The task is to find the share of W replaced by Fe at which W (bcc) has a lattice parameter a of 2.92 Å, to within 0.01 Å. The calculations use MACE-MPA-0 in MACE. Only the following settings are available for runs: 0, 25, 50 and 75 %.

The run at 25 % comes first and gives 3.11 Å. The first value lies above the target. To learn which way to move, we add a run at 50 %, giving 2.99 Å. From a straight line through the last two points we estimate 65 %. The closest setting available is 75 %, giving 2.92 Å. The value falls within the tolerance, so no further runs are needed. In all, the search took three runs.

The runs discussed so far are summarised below, in the sequence in which they were performed.

```
share replaced (%)	a (Å)
25	3.11
50	2.99
75	2.92
```